# Selection of a crystal with a specified minimum optical phonon frequency from crystals of the Cu3Au type

The search concerned 12 crystals of the Cu3Au type. A minimum optical phonon frequency of 88.59 cm⁻¹, with a tolerance of 6.00 cm⁻¹, was to be found, and the candidates were calculated one at a time at the r2SCAN level with the unnamed code.

From earlier calculations, the following values of volume per atom are available for the candidates.

| candidate | volume per atom (Å³) |
|---|---|
| LiGa3 | 16.0 |
| LiAl3 | 16.0 |
| TiCu3 | 13.1 |
| YSn3 | 25.9 |
| Al3Mo | 15.1 |
| InAg3 | 18.4 |
| MgGa3 | 17.7 |
| AgW3 | 15.9 |
| LiAg3 | 16.5 |
| LiIn3 | 23.0 |
| ThPb3 | 29.3 |
| AlPt3 | 14.7 |

Earlier results for crystals of the Cu3Au type show that those with a larger volume per atom mostly have a lower minimum optical phonon frequency. This is used to guide the choice of candidates.

1. TiCu3 was calculated first, yielding a minimum optical phonon frequency of 140.67 cm⁻¹.
2. A result above the target was obtained, so MgGa3 was selected, having a larger volume per atom of 17.7 Å³. The calculation gave 95.52 cm⁻¹.
3. Drawing a straight line through the previous two results pointed to a volume per atom of about 18.4 Å³. Among those left, InAg3 (18.4 Å³) was closest. Its result was 89.44 cm⁻¹.

This crystal is therefore the one that was sought, and the search is ended.